Band gap of BiClO (P4/nmm) as a function of strain along [110] under uniaxial stress

Using GPAW with LDA, we search for the strain along [110] under uniaxial stress that brings the band gap of BiClO (P4/nmm) to 2.409 eV within 0.005 eV. The underlying crystal structures were obtained by relaxation with PBE+D3(BJ). The accessible settings are restricted to 0, +1.5, +3 and +4.5 %.

At 0 %, the result is 2.477 eV.

The first run, at an extreme setting, gave a value too high, so only settings on one side remain. +1.5 % is next and gives 2.449 eV.

A linear estimate from the last two runs points to about +3.6 %. We run the nearest setting, +3 %, and obtain 2.412 eV.

This meets the target of 2.409 eV within tolerance, ending the search after three runs.